We need the biaxial strain in the (10-10) plane that brings the volume per atom of Mg (hcp) to 23.05 Å³, within 0.06 Å³. Runs are made with PBE in SIESTA. The calculations cover 0, +1.5, +3 and +4.5 %. No other settings are available.

Run 1 at 0 % gives 22.81 Å³. The last result was too low. The next step follows because stretching a crystal usually gives it more volume. It is +3 %, which gives 23.52 Å³. A linear estimate puts the target near +1.0 %. The run at +1.5 %, the nearest available, gives 23.07 Å³. The result is close enough to 23.05 Å³. The search ends here, after three runs.